Crystals that contain scandium: screening by density of states near the Fermi level

Among 13 crystals that contain scandium, one is sought whose density of states near the Fermi level equals 0.425 states/eV per atom to within 0.050 states/eV per atom. Candidates are calculated in turn with PBE, using CP2K 2026.2.

Previous calculations have established the volume per atom of all candidates. The values are collected in the table that follows.

| candidate | volume per atom (Å³) |
|---|---|
| Sc2Cu3Ru3C2 (P4mm) | 13.402 |
| YSc2N3 (P-3m1) | 12.588 |
| ScTiInC (P-6m2) | 16.724 |
| ScAu2 (I4/mmm) | 18.588 |
| ScS (rock salt) | 17.613 |
| Sc2In (P6_3/mmc) | 23.267 |
| Sc4Sb2O (I4/mmm) | 20.156 |
| ScRh3B (Pm-3m) | 14.070 |
| LuSc3N (Pm-3m) | 19.719 |
| Sc2GaC2 (I4/mmm) | 13.865 |
| Sc3InN (Pm-3m) | 17.842 |
| KScCuO3 (Imm2) | 12.858 |
| ScGaO3 (cubic perovskite) | 13.518 |

Within crystals that contain scandium, earlier calculations show that a higher density of states near the Fermi level mostly accompanies a larger volume per atom. Candidates are chosen with this in mind.

1. The search begins with ScS. Its density of states near the Fermi level is calculated to be 0.527 states/eV per atom.
2. As the result exceeds the target, the next candidate should have a smaller volume per atom. ScTiInC, with 16.724 Å³, gives 0.625 states/eV per atom.
3. The result for ScTiInC moved away from the target, contrary to the rule of thumb. The volume per atom is therefore not the only factor, and the search continues. Being too high, this result points to a crystal with a smaller volume per atom. The choice falls on Sc2GaC2 (13.865 Å³), which yields 0.407 states/eV per atom.

The calculation for Sc2GaC2 gives 0.407 states/eV per atom, which satisfies the target of 0.425 states/eV per atom. In all, three runs were made.